Adjustment of biaxial strain in the (001) plane to reach a set band gap for Si3SnO8 (Immm)

Calculations with PBE in GPAW 26.7.0 were used to find at which biaxial strain in the (001) plane the band gap of Si3SnO8 (Immm) came to 3.905 eV, within 0.050 eV. Only the settings -3, -2, -1 and 0 % were open to calculation.

A first calculation at 0 % yielded 3.247 eV. The first run, at an extreme setting, had fallen short of the target. With only one direction open, -2 % came next. Its result was 3.774 eV. The last step had gone the right way but not far enough, so the next run was made further on, at -3 %. It gave 4.026 eV. -3 % and -2 % were neighbouring settings, and the target of 3.905 eV lay between their results, but neither result was within the tolerance. The closer one came from -3 %, with 4.026 eV. A straight line between the two results reached 3.905 eV at about -2.5 %.